**Search over strain along [0001] under uniaxial stress for a target band gap in SiGe3 (P3m1)**

For SiGe3 (P3m1), the strain along [0001] under uniaxial stress was sought at which the band gap equals 0.515 eV to within 0.009 eV, using PySCF with HSE06. The geometries were taken from an earlier relaxation with PBEsol. The runs are restricted to the settings -1.5, -1, -0.5 and 0 %.

At -0.5 %, the first calculation yielded 0.581 eV. The value exceeds the target, and with a single point the direction of change is unknown. A second calculation at -1 % gave 0.540 eV. From a straight line through the last two points, the target is expected at approximately -1.30 %, so the nearest available setting, -1.5 %, was used next, giving 0.496 eV. No setting meets the target. The target of 0.515 eV lies between the results for the neighbouring settings -1.5 % and -1 %, but neither is within the tolerance. The closest result, 0.496 eV, was obtained with -1.5 %. Linear interpolation between the two results reaches the target at about -1.28 %.